I ask at which pressure the volume per atom of HfTi2Pb3O9 (Cmmm) reaches 12.0 Å³, within 0.1 Å³, and answer it with PBEsol calculations in the unnamed code. The available settings are limited to 0, 3, 6 and 12 GPa. No other settings can be run.

I start at 0 GPa and obtain 12.7 Å³. Because pressure lowers the volume per atom, a value that is too high tells me which side to search. I choose 3 GPa and obtain 12.5 Å³.

From the last two runs, a straight line points to about 10.5 GPa. At 12 GPa, the nearest available setting, the result is 12.0 Å³. With this value inside the tolerance, the search is complete after three runs.